Among 9 crystals that contain titanium, which has an exciton binding energy of 0.51 eV, within 0.03 eV? We calculate the exciton binding energy for one candidate after another with HSE06+BSE in VASP 6.6.1. Before the calculations, each structure was relaxed using HSE06. For each candidate, the refractive index at 589 nm with excitons from earlier calculations is:

| candidate | refractive index at 589 nm, with excitons |
|---|---|
| Ba2ZrTiO6 (P4mm) | 2.27 |
| TiSiO4 (P2_1) | 1.73 |
| MgTi2O5 (Cmcm) | 2.30 |
| ZrTiO4 (Pmma) | 2.46 |
| TiO2 (Fd-3m) | 1.94 |
| HfTiO4 (I4_1md) | 2.39 |
| MgTiO3 (R-3) | 2.22 |
| SrTiO3 (R-3c) | 2.52 |
| Mg2HfTiO6 (R3) | 2.12 |

The choice is guided by a trend seen in earlier results for crystals that contain titanium: a higher refractive index at 589 nm with excitons mostly comes with a smaller exciton binding energy.

A first calculation, for SrTiO3, yields an exciton binding energy of 0.43 eV. The result falls short of the target. We therefore choose ZrTiO4, whose refractive index at 589 nm with excitons is lower (2.46), and obtain 0.50 eV. The condition is satisfied, and the search is complete after two runs.